TiC (rock salt), lattice parameter a. Want 4.2435 Å, within 0.0020 Å. Will scan pressure. LDA calculations in CP2K. Settings are limited to 0, 3, 6 and 9 GPa. Other values cannot be run.

First calculation at 0 GPa gives 4.2569 Å. The result is too high. From physics, pressure usually shortens the lattice parameters. So the search goes to 3 GPa. It gives 4.2424 Å. This is within the tolerance of the target. The search ends. For exactly 4.2435 Å, interpolation gives about 2.77 GPa.